This record follows a search for the biaxial strain in the (001) plane that brings the volume per atom of YNi2B2C (I4/mmm) to 10.441 Å³, within 0.020 Å³. All runs used vdW-DF-cx in SIESTA. Keep in mind that runs exist for -2, -1, 0, +1 and +2 % only.

We start at +2 %, which gives 10.848 Å³. The value so far is too high. Since stretching a crystal usually gives it more volume, the next run moves to +1 %, which gives 10.770 Å³. The step helped but did not reach the target, so we continue in the same direction to -1 %. The result is 10.552 Å³. Drawing a straight line through the last two results, we expect the target at about -2.0 %. The run at -2 %, the nearest setting we can use, gives 10.428 Å³. This is within the tolerance, so the search stops here.